For Ca2ZnN2 (I4/mmm), the aim is to find the biaxial strain in the (001) plane at which the minimum direct gap becomes 2.55 eV, within 0.01 eV. This was done with GLLB-SC, using GPAW 26.7.0. Before these calculations, the structures had been relaxed with PBEsol. I should say that runs are possible at -0.8, 0, +0.8 and +1.6 % and at nothing in between.

The first run, at 0 %, gave 2.51 eV.

This is below the target, but a single run doesn't show which way to move. A second run at +1.6 % gave 2.55 eV. This result is close enough to 2.55 eV, so no further runs are needed. The search took two runs in total.